### Selecting from films that contain nitrogen by ionisation energy

This search goes through 12 films that contain nitrogen to find one with an ionisation energy of 5.444 eV within 0.070 eV. The calculations use LDA in CP2K 2026.2, one crystal at a time. Previous calculations have established the band gap of each candidate. These values are collected here.

```json
[
  {"candidate": "Ga3AsN2(010)", "crystal structure": "Cmc2_1", "film": "8.9 Å", "band gap (eV)": 1.217},
  {"candidate": "RbAsC2N2(100)", "crystal structure": "–", "film": "9 Å, As at the surface", "band gap (eV)": 2.439},
  {"candidate": "AlGa2N3(010)", "crystal structure": "Immm", "film": "6.2 Å", "band gap (eV)": 0.272},
  {"candidate": "Si3N4(0001)", "crystal structure": "P6_3/m", "film": "7.3 Å", "band gap (eV)": 1.871},
  {"candidate": "Ca2ZnN2(100)", "crystal structure": "I4/mmm", "film": "3.6 Å", "band gap (eV)": 0.602},
  {"candidate": "Al4Ga3In2N9(010)", "crystal structure": "–", "film": "14 Å, In at the surface", "band gap (eV)": 0.411},
  {"candidate": "AlGaB2N4(11-20)", "crystal structure": "P3m1", "film": "5.8 Å", "band gap (eV)": 2.096},
  {"candidate": "AlGaPN(11-20)", "crystal structure": "R3m", "film": "7.1 Å", "band gap (eV)": 0.990},
  {"candidate": "Sc2AlN3(100)", "crystal structure": "C2/m", "film": "13.8 Å", "band gap (eV)": 0.404},
  {"candidate": "Ge2SnN4(010)", "crystal structure": "P2_1/m", "film": "6.4 Å", "band gap (eV)": 0.677},
  {"candidate": "GaAlN2(11-20)", "crystal structure": "P3m1", "film": "7.9 Å", "band gap (eV)": 2.222},
  {"candidate": "RbC2N3(100)", "crystal structure": "–", "film": "9 Å, N at the surface", "band gap (eV)": 4.340}
]
```

Since earlier results for films that contain nitrogen show that a larger band gap mostly goes with a higher ionisation energy, the band gap serves as a guide in this search. Starting with Al4Ga3In2N9(010), we obtain an ionisation energy of 4.928 eV. The result lies below the target. We therefore move to a larger band gap and calculate AlGaPN(11-20) (0.990 eV), which yields 5.483 eV. This crystal therefore meets the requirement, which completes the search.